Finding the share of Ga replaced by Al that gives Ga3InSbAs3 (Cm) the wanted band gap

Target for Ga3InSbAs3 (Cm): a band gap of 0.24 eV, within 0.04 eV. I change the share of Ga replaced by Al and calculate each setting with PBEsol in the unnamed code. The settings open to me are 0, 33.3, 66.7 and 100 %, and nothing else.

I started at 0 % and got 0.00 eV. My starting point was already at the end of the range, and the result there was too low. That leaves only one direction to go, so the next run was 66.7 %, which gave 0.52 eV. The linear estimate from the last two runs is about 31 %. I used 33.3 %, the closest setting, and got 0.26 eV. That matches 0.24 eV within tolerance. Done.